# Finding a suitable formation energy among crystals that contain zinc

The aim is to find, among 13 crystals that contain zinc, a crystal with a formation energy of -1.585 eV/atom, allowing 0.090 eV/atom. Calculations with MACE-MPA-0+D3(BJ) in MACE are done for one candidate after another. The known mean atomic mass of each candidate is shown below.

| candidate | mean atomic mass (u) |
|---|---|
| MgZnSe2 (P6_3mc) | 61.91 |
| ZnSO4 (F-43m) | 26.91 |
| Zn2PCl (P3m1) | 49.30 |
| Zn3GaInO6 (R3m) | 43.33 |
| ScZn2Al3O8 (Cm) | 27.48 |
| ScZnAlO4 (R3m) | 28.76 |
| Zn5Cd3O8 (Pm) | 49.51 |
| MgZnCd2Se4 (Pm) | 78.80 |
| Zn5Te3Se2 (Cm) | 86.76 |
| MgZnTe2 (R3m) | 86.22 |
| Na2ZnSnO4 (C222_1) | 36.76 |
| MgZn3O4 (Pm-3m) | 35.56 |
| Mg3Zn2CdTe6 (P3m1) | 90.14 |

The choice of candidates is guided by earlier results for crystals that contain zinc, in which a higher mean atomic mass usually came with a higher formation energy. We begin with Zn2PCl, for which the calculation gives -0.466 eV/atom. This is too high, so a crystal with a lower mean atomic mass is chosen next: ZnSO4, with a mean atomic mass of 26.91 u. It gives -1.535 eV/atom. The value for ZnSO4, -1.535 eV/atom, lies close enough to -1.585 eV/atom, which concludes the search after two runs.